# Determination of the biaxial strain in its plane at which HgPbSe2 (single layer) attains a specified maximum zone-centre phonon frequency without LO shift

Calculations with PET-MAD-S 1.6 in UPET are used to establish the biaxial strain in its plane that gives HgPbSe2 (single layer) a maximum zone-centre phonon frequency without LO shift of 169 cm⁻¹, to within 1 cm⁻¹. Calculations are available only at the settings -1.5, -0.75, 0, +0.75 and +1.5 %.

Starting at 0 %, the calculation yields 175 cm⁻¹.

Too high a value is obtained, and with one run alone the direction cannot be judged. A second run at -1.5 % gives 180 cm⁻¹.

The last two runs, joined by a straight line, put the target at roughly +1.80 %. The run is made at +1.5 %, the nearest available setting, and gives 169 cm⁻¹.

The result agrees with the target, 169 cm⁻¹, to within the tolerance. The search is therefore stopped.